Among 12 crystals that contain phosphorus, we looked for a minimum direct gap of 2.63 eV, within 0.20 eV. The minimum direct gap was computed with r2SCAN-L in VASP for one candidate at a time.

The table lists the mean atomic mass of each candidate, which was already known.

| candidate | mean atomic mass (u) |
|---|---|
| CuPN2 (I-42d) | 31 |
| B5As4P (R3m) | 38 |
| AlP (zinc blende) | 29 |
| CdGeP2 (I-42d) | 62 |
| AlGa2InP4 (P-42m) | 51 |
| Li3PO4 (I-42m) | 14 |
| Cu3P (ReO3 type) | 55 |
| ZnSnAsP (R3m) | 72 |
| PNO (I2_12_12_1) | 20 |
| BaPH (R3m) | 56 |
| GePbP2 (I-42d) | 85 |
| AlP (P4_2/mnm) | 29 |

Among crystals that contain phosphorus, a higher mean atomic mass mostly goes with a smaller minimum direct gap, according to earlier results. This trend guided the search. We began with AlP (zinc blende), which gives 3.68 eV. The result exceeds the target. B5As4P, with its higher mean atomic mass of 38 u, gives 2.55 eV. Its value matches 2.63 eV within the tolerance, so this crystal is the one we looked for.